How a crystal with a target formation energy is picked out from crystals that contain copper

Among 14 crystals that contain copper, the one with a formation energy of -1.634 eV/atom is to be found, to within 0.060 eV/atom. The candidates are calculated one at a time in Quantum ESPRESSO with PBEsol. The table below gives the mean nearest-neighbour distance for each candidate, as obtained in earlier calculations.

```
candidate           mean nearest-neighbour distance (Å)
InCuAu2 (Pmmm)                                   2.8333
AlCu (P4/mmm)                                    2.5631
CuAu2Pt3 (C2/m)                                  2.6920
In2Cu (I4/mcm)                                   2.7452
CuHg3 (Cu3Au type)                               2.9978
LiCu3O2 (Pn-3m)                                  2.1599
Cu4I3Br (P-43m)                                  2.4992
Al2Cu (P2/m)                                     2.5947
Cu2P2O7 (C2/m)                                   1.6041
LiCuAgTe2 (C2/m)                                 2.6999
CuAgSn2 (P3m1)                                   2.6480
RbKInCuCl6 (R-3m)                                2.6693
Al4Cu (I4/mmm)                                   2.6808
Ti2CuMo9 (C2/m)                                  2.6488
```

For crystals that contain copper, the mean nearest-neighbour distance and the formation energy have mostly risen together in earlier results: a larger mean nearest-neighbour distance went with a higher formation energy. The next candidate is chosen on this basis. To begin with, the formation energy of RbKInCuCl6 is calculated. It is -1.378 eV/atom. The value is too high. The next candidate is therefore Cu4I3Br, whose mean nearest-neighbour distance of 2.4992 Å is smaller, and -0.281 eV/atom is found for it. For Cu4I3Br, the result moved away from the target rather than towards it. It can be seen that mean nearest-neighbour distance is not the only thing that matters. The search is therefore carried on. A smaller mean nearest-neighbour distance should bring the value down, so Cu2P2O7 is chosen, with 1.6041 Å. Its result is -1.637 eV/atom. This crystal is therefore the one that was looked for, and the search is complete.